This memo describes a search among 10 crystals that contain mercury for one with a Young's modulus of 53.3 GPa, within 1.0 GPa. Candidates are calculated one by one with PBEsol in the unnamed code.

The table below lists the volume per atom of each candidate, as known from earlier calculations.

| candidate | structure | volume per atom (Å³) |
|---|---|---|
| ZnHg3Te2SeS | Cm | 28.83 |
| Mg3ZnHg2O6 | C2 | 13.49 |
| Cu2HgSiS4 | I-42m | 18.76 |
| MgCdHg3Te5 | Imm2 | 34.21 |
| Ba2CrHgS4 | P4/mmm | 28.15 |
| Cu2HgGeTeSeS2 | Cm | 22.26 |
| MgIn4HgS8 | F-43m | 22.61 |
| ZnCd3HgSe5 | Cm | 27.00 |
| Cd4HgSe5 | Imm2 | 28.27 |
| Zn2CdHgSeS3 | Pm | 22.76 |

Within crystals that contain mercury, earlier results show a lower Young's modulus for most of those with a larger volume per atom. This serves as a guide in choosing among the candidates.

The initial candidate is ZnHg3Te2SeS, which gives 43.4 GPa.

The result lies below the target, so ZnCd3HgSe5 is taken next because of its smaller volume per atom of 27.00 Å³. It gives 46.4 GPa.

A straight line through the last two results puts the target at a volume per atom of about 22.79 Å³. Of the remaining candidates, Zn2CdHgSeS3 comes nearest (22.76 Å³), and it gives 59.2 GPa.

After three runs, no untried candidate lies within the expected range of volume per atom, which runs from 22.76 Å³ to 27.00 Å³. The nearest value recorded was 59.2 GPa, for Zn2CdHgSeS3. The search therefore ends here without a result.